For Rh (fcc), the change in volume per atom depends on the pressure. The search seeks a change in volume per atom of -4.5 %, within 0.3 %. The calculations use tblite 0.8.0 with GFN1-xTB. Calculations are available only at 5, 10, 15 and 20 GPa.

A first calculation at 20 GPa yields -7.9 %.

A result that is too low at an extreme setting leaves settings on one side only. The search therefore continued with 10 GPa. This run gave -4.5 %. This is close enough to the target. The search took two runs in all.